## Identification of a crystal with a target density of states near the Fermi level among crystals of space group P4/mmm

Among 8 crystals of space group P4/mmm, the one with a density of states near the Fermi level of 0.11 states/eV per atom, within 0.01 states/eV per atom, was sought. The density of states near the Fermi level was calculated for one candidate at a time at the r2SCAN+D3(BJ) level with VASP. Values of the mean nearest-neighbour distance are available from earlier calculations for all candidates and are collected in the following table.

```
candidate  mean nearest-neighbour distance (Å)
GaInSe2                                   2.82
GaInTe2                                   3.01
Al2SbP                                    2.68
InAuO2                                    2.22
HgPbF6                                    2.12
HgSiF6                                    1.86
PbP                                       2.86
CsLaPb2O6                                 2.30
```

Candidates were selected with the help of earlier results for crystals of space group P4/mmm, which show that a larger mean nearest-neighbour distance mostly coincides with a higher density of states near the Fermi level.

1. For HgSiF6, the first candidate, the density of states near the Fermi level was calculated as 0.08 states/eV per atom.
2. The result lay below the target. Accordingly, a candidate with a larger mean nearest-neighbour distance was selected, namely InAuO2 (2.22 Å), which gave 0.36 states/eV per atom.
3. Since the value exceeded the target, HgPbF6, with a smaller mean nearest-neighbour distance of 2.12 Å, was calculated next, yielding 0.13 states/eV per atom.

The search was ended without a match after three runs. From the results obtained and the rule used to guide the search, the wanted crystal would be expected to have a mean nearest-neighbour distance between 1.86 Å and 2.12 Å, but none of the untried candidates falls within this interval. The closest value was found for HgPbF6, at 0.13 states/eV per atom.